The biaxial strain in the (001) plane is sought at which the density of CrAlB3 (Cm) comes to 4.16 g/cm³, to within 0.01 g/cm³. Runs use PBE with SIESTA 5.4.2. The answer is limited to the computed settings, which are -3, -2, -1 and 0 %.

Starting at 0 %, the run gives 4.03 g/cm³.

The last result is too low. As stretching a crystal usually lowers its density, the next candidate is -1 %, whose run gives 4.09 g/cm³.

Drawing a straight line through the last two runs puts the target near -2.2 %. The closest available setting is -2 %, which gives 4.16 g/cm³.

The result meets the target of 4.16 g/cm³ within the tolerance. The search is complete.